At which share of Al replaced by Ga does the mean nearest-neighbour distance of AlP (zinc blende) reach 2.3888 Å, within 0.0004 Å? Calculations with PBE in GPAW are used to answer this question. Within this study, a crystal can be computed at 0, 25, 50, 75 and 100 % only.

A first calculation at 25 % yields 2.3877 Å. Too low, then, though one run cannot tell which way to adjust. A second run at 0 % produces 2.3865 Å. A straight line through the previous two results meets the target at approximately 48 %. Running at the nearest available setting, 50 %, gives 2.3888 Å. The value is acceptably close to 2.3888 Å, and no further runs are required.

The following table summarises each of these runs in turn, from the first to the last.

```
share replaced (%)  mean nearest-neighbour distance (Å)
25                                               2.3877
0                                                2.3865
50                                               2.3888
```